## Searching crystals that contain gallium for a given effective electron mass

The search covers 9 crystals that contain gallium. For each candidate, VASP calculates the effective electron mass with optB88-vdW. The target is 0.58 mₑ, with a tolerance of 0.01 mₑ. Before these calculations, the structures had been relaxed with PBEsol.

The table below gives the known minimum direct gap of each candidate. The values are taken from earlier calculations.

```
candidate           minimum direct gap (eV)
AlGa2InO6 (R3)                        2.994
ScGaO3 (C2/m)                         4.135
Sc2AlGaO6 (P-6m2)                     3.439
Ga2Tl2Te3Se (Fmm2)                    0.337
Ga2SiGeO7 (Cm)                        2.840
LuAl2GaO6 (C2/m)                      3.817
Ga2InBiO6 (R3)                        2.582
Ga2Te5 (I4/m)                         0.710
GaAgO2 (P6_3/mmc)                     1.933
```

Earlier results cover crystals that contain gallium. They show that a larger minimum direct gap mostly comes with a larger effective electron mass. The workflow uses this to pick candidates. Candidate one is ScGaO3. It yields 1.19 mₑ. This result is too high. The next candidate therefore has a smaller minimum direct gap. It is Ga2Te5, with a minimum direct gap of 0.710 eV. Its result is 0.16 mₑ. A straight line through the last two results puts the target at a minimum direct gap of about 2.107 eV. Among the remaining candidates, GaAgO2 comes nearest, at 1.933 eV. It gives 0.34 mₑ. Fitting a straight line to the last two results gives a minimum direct gap of about 3.564 eV. Of the candidates left, Sc2AlGaO6 is closest, with 3.439 eV. It yields 0.58 mₑ. The target of 0.58 mₑ is met by this crystal. The search stops after four runs.